Finding the strain along [100] under uniaxial stress at which Ga2In3Sb5 (Cm) reaches a target transverse strain

At which strain along [100] under uniaxial stress does the transverse strain of Ga2In3Sb5 (Cm) reach -0.30 %, within 0.06 %? This section answers the question with PBEsol calculations in VASP 6.6.1. Calculations are available only at -2.4, -1.2, +1.2 and +2.4 %.

A first calculation at -2.4 % yields 0.57 %. So far the value is too high. It is known that a crystal that is stretched in one direction usually shrinks across it. The next run accordingly used +1.2 % and obtained -0.28 %. This lies within the tolerance, and the search ends after two runs.